We want a crystal among 13 crystals of space group Pm that contain nitrogen whose density is 4.2 g/cm³ to within 0.1 g/cm³. Each candidate is calculated separately with rev-vdW-DF2 in CP2K 2026.2. The table lists the known mean atomic mass of every candidate.

```
candidate    mean atomic mass (u)
Al3GaInB3N8                    26
Al3Ga2B3N8                     23
Si2Ge3SnN8                     36
TiTaWN3                        76
GaAl3N4                        26
Al3In2B3N8                     28
Nb3Al2GaN8                     37
Sc3GaN4                        33
GaIn3N4                        59
Nb3AlGa2N8                     40
Nb3Ga3N8                       43
SiGe3Sn2N8                     43
Zn6WMoN8                       49
```

Earlier calculations on crystals of space group Pm that contain nitrogen show mean atomic masses and densities rising mostly together: a higher mean atomic mass tends to come with a higher density. The search relies on this. We begin with GaIn3N4. Its density comes out as 6.5 g/cm³. To bring the value down, the next choice has a lower mean atomic mass: Nb3Ga3N8, with 43 u, giving 5.1 g/cm³. A straight line through the last two results puts the target at a mean atomic mass of about 33 u. Of the remaining candidates, Sc3GaN4 comes nearest (33 u) and gives 4.2 g/cm³. With this result, the crystal fits the target of 4.2 g/cm³, and no further candidates are needed. The search took three runs.